In this protocol the biaxial strain in the (0001) plane is varied until the in-plane stress of RhTe2 (CdI2 type), calculated with PBEsol in the unnamed code, matches 3.0 GPa within 0.3 GPa. Within the present set of calculations, the setting can take only the values -2.4, -1.2, +1.2 and +2.4 %, and values in between are not accessible.

A first calculation at -2.4 % gives a value of -3.6 GPa. As the current result is too low and more stretching needs more tensile stress, the search continues on the side this indicates, with +1.2 %. That run gives 1.6 GPa. The linear estimate from the last two runs places the target at roughly +2.2 %, so the next run is made at +2.4 %, the nearest setting available. It gives 2.9 GPa. That is close enough to the target, so the search stops at this point, having taken three runs.

Below, the runs are listed one by one in the order in which they were made.

| strain (%) | in-plane stress (GPa) |
|---|---|
| -2.4 | -3.6 |
| 1.2 | 1.6 |
| 2.4 | 2.9 |